The pressure is sought at which Zr2TiPb3O9 (Cmmm) has a mean nearest-neighbour distance of 2.0988 Å, to within 0.0020 Å. The mean nearest-neighbour distance is calculated with PET-OMAD-S using UPET. Calculations are available only at the following settings: 0, 3, 6 and 12 GPa.

The search starts at 0 GPa, with a result of 2.1073 Å. It is known that pressure usually brings the atoms closer together. As the value was too high, the search moved to 6 GPa, and the result was 2.0905 Å. Linear estimation from the last two runs places the target near 3.0 GPa. The closest available setting, 3 GPa, gives 2.0986 Å. This lies within the tolerance of the target value, and the search ends here.